Searching crystals that contain copper for a target elastic constant C12

This page follows a search among 11 crystals that contain copper for an elastic constant C12 of 184.5 GPa, within 5.0 GPa. Each candidate gets its own PBEsol calculation in the unnamed plane-wave code. Previous calculations supply the formation energy for all candidates. We list them here.

```
candidate   structure  formation energy (eV/atom)
Cu2AgRu          P3m1                       0.289
TiCuAgRu        I-4m2                      -0.111
Ni2Cu7          P-31m                       0.004
TiAlCuPt        F-43m                      -0.722
In2CuAsSe2      I-4m2                      -0.324
ThCu2Si2       P4/nmm                      -0.598
CuRh3           P-6m2                       0.077
NiCuRu           P3m1                       0.175
Ti2CuAg          P4mm                      -0.100
Sr2NiCuAs2      P-6m2                      -0.801
Mn6AlCuC2      P4/mmm                      -0.081
```

For crystals that contain copper, earlier results link a higher formation energy to a higher elastic constant C12 in most cases, and we pick candidates accordingly.

For ThCu2Si2, the first candidate, we get 79.6 GPa. This is too low, so we move to a crystal with a higher formation energy: CuRh3, with 0.077 eV/atom. It gives 174.6 GPa. From the last two points, a straight line gave about 0.147 eV/atom for the formation energy at the target. NiCuRu, with 0.175 eV/atom, was nearest among those left and gave 173.0 GPa. NiCuRu moves the result away from the target, which shows the limits of the formation energy as a guide. We need a higher result, so we take Cu2AgRu, with a higher formation energy of 0.289 eV/atom. The calculation gives 182.0 GPa. This crystal matches the target of 184.5 GPa, and the search ends.